**The formation energy of crystals of space group P2_1/m: looking for a target value**

The question in this section is which of 9 crystals of space group P2_1/m has a formation energy of -1.54 eV/atom, to within 0.07 eV/atom. The formation energy was calculated one candidate at a time with PBE in Quantum ESPRESSO. The table below lists the mean nearest-neighbour distance of each candidate, taken from earlier calculations.

```json
[
  {"candidate": "Sn3S2", "mean nearest-neighbour distance (Å)": 2.703},
  {"candidate": "ZrHfNbN3", "mean nearest-neighbour distance (Å)": 2.221},
  {"candidate": "Sn3Se2", "mean nearest-neighbour distance (Å)": 2.845},
  {"candidate": "BiSb", "mean nearest-neighbour distance (Å)": 2.991},
  {"candidate": "MgSnO2", "mean nearest-neighbour distance (Å)": 2.056},
  {"candidate": "Si2GeP4", "mean nearest-neighbour distance (Å)": 2.273},
  {"candidate": "Ge2SiN4", "mean nearest-neighbour distance (Å)": 1.789},
  {"candidate": "TaVO5", "mean nearest-neighbour distance (Å)": 1.801},
  {"candidate": "Sn3Te2", "mean nearest-neighbour distance (Å)": 3.094}
]
```

The choice of candidates was guided by earlier results for crystals of space group P2_1/m, in which a larger mean nearest-neighbour distance is mostly accompanied by a higher formation energy.

For the first candidate, Sn3Se2, the formation energy is -0.19 eV/atom.

As this is too high, a crystal with a smaller mean nearest-neighbour distance was needed, and ZrHfNbN3, at 2.221 Å, gives -1.52 eV/atom.

The result is within the tolerance of the target, which means this is the crystal being looked for. The search took two runs.